Matching a target effective electron mass within crystals of space group Fd-3m

Which of 11 crystals of space group Fd-3m has an effective electron mass of 1.03 mₑ, within 0.03 mₑ? Runs with PBE in Quantum ESPRESSO test one candidate at a time. Table: minimum direct gap for each candidate, from earlier calculations.

```
candidate  minimum direct gap (eV)
Sc2Ti2O7                     2.362
WN2                          0.745
La2Si2O7                     3.803
Ga2Ge2O7                     0.919
Lu2Ge2O7                     3.538
Ta2Pb2O7                     1.714
Y2Ge2O7                      3.238
La2Zr2O7                     4.000
Ge3N4                        1.907
Si3N4                        3.407
Zr3N4                        0.786
```

Earlier data on crystals of space group Fd-3m: minimum direct gap and effective electron mass mostly rise together. So a larger minimum direct gap points to a larger effective electron mass. This guides the selection.

Start with Y2Ge2O7. The run gives 0.32 mₑ. The last result is too low, so the search moves to a larger minimum direct gap. La2Zr2O7 (4.000 eV) gives 1.03 mₑ. This crystal meets the target. The search is complete.